Finding a crystal with a given ionisation energy among sheets that contain hafnium

The aim is to find a crystal among 12 sheets that contain hafnium whose ionisation energy is 5.993 eV, accurate to 0.030 eV. Candidates are run one at a time with PBE in VASP. The crystal structures were relaxed beforehand with PBEsol. Earlier calculations provide the band gap for every candidate, shown here.

```
candidate	band gap (eV)
Zr2HfSeS5	1.0
Hf4Se3S5	0.7
HfS2	1.2
Hf2Se3S	0.5
ZrHfSeS3	0.8
ZrHfSe3S	0.4
ZrHfS4	1.1
ZrHfSe2S2	0.4
HfSe2	0.5
Hf3SeS5	1.1
ZrHf2SeS5	1.0
Hf4SeS7	1.0
```

Among sheets that contain hafnium, a larger band gap has mostly gone with a higher ionisation energy in earlier results. We use this to choose the next candidate.

For ZrHfSe2S2, the first candidate, the calculated ionisation energy is 5.702 eV. This is below the target, so we move to a crystal with a larger band gap, namely Hf4Se3S5 (0.7 eV), which gives 5.827 eV. The result is too low. Choosing a larger band gap, we take ZrHfSeS3, whose band gap is 0.8 eV, and get 5.976 eV. This is the crystal in question, found after three runs.